Looking through crystals that contain molybdenum for a given density

Among 11 crystals that contain molybdenum, I searched for one with a density of 10.79 g/cm³, to within 0.20 g/cm³, calculating candidates one by one with r2SCAN in the unnamed plane-wave code.

Below are the candidates with their known mean atomic mass.

| candidate | structure | mean atomic mass (u) |
|---|---|---|
| NbMo3O8 | P2/m | 42 |
| WMoC2 | Pmc2_1 | 76 |
| MoB2 | P6/mmm | 39 |
| VMo3 | Immm | 85 |
| CsAgMoS4 | F-43m | 66 |
| CoRuMo2 | P4/mmm | 88 |
| VMo | CsCl type | 73 |
| TaMoCN | R3m | 76 |
| MoSiGe | I4mm | 66 |
| TiNbMoC2 | R3m | 52 |
| Co3Mo3Si2GeSn | Pm | 71 |

In earlier results for crystals that contain molybdenum, the mean atomic mass and the density mostly rise together, with a higher mean atomic mass usually meaning a higher density. This guides my choice.

My first calculation is for VMo. The result is 8.54 g/cm³. The result is too low. Next is VMo3, whose mean atomic mass is higher at 85 u, and it gives 9.38 g/cm³. That is too low, so I take a crystal with a higher mean atomic mass: CoRuMo2, with 88 u. It gives 10.71 g/cm³. The result is close enough to 10.79 g/cm³, which makes this the crystal I was after.